Goal: find, among 12 crystals of space group Cm, one with a Debye temperature of 346 K (±7 K). Each candidate is calculated in turn with PET-OMAD-S in UPET 0.3.1. Each candidate's mean nearest-neighbour distance, from earlier calculations:

```
candidate       mean nearest-neighbour distance (Å)
MgZnSe2                                        2.47
Mg2ZnHgTe4                                     2.72
In3SbAs2                                       2.67
TiSn3Te3SeS4                                   2.60
Si3GeSnC3                                      2.00
YScIn4N6                                       2.13
ZnCd4Se4S                                      2.52
Al5In3Sb2As2P4                                 2.46
MgCdTe2                                        2.79
Mg4TeSe2S                                      2.54
Ga3SbAsP                                       2.42
Ga2In3As5                                      2.53
```

The choice uses a trend from earlier results for crystals of space group Cm: where the mean nearest-neighbour distance is larger, the Debye temperature is mostly lower.

First candidate MgCdTe2, result 163 K. Too low. A smaller mean nearest-neighbour distance should help, so the next candidate is Al5In3Sb2As2P4, with a mean nearest-neighbour distance of 2.46 Å. It gives 307 K. Joining the last two results by a straight line, the target falls at a mean nearest-neighbour distance of about 2.37 Å. Next is Ga3SbAsP, at 2.42 Å: 312 K. As the value fell short of the target, YScIn4N6, whose mean nearest-neighbour distance is smaller at 2.13 Å, was calculated next and gave 348 K. It matches 346 K, which ends the search after four runs.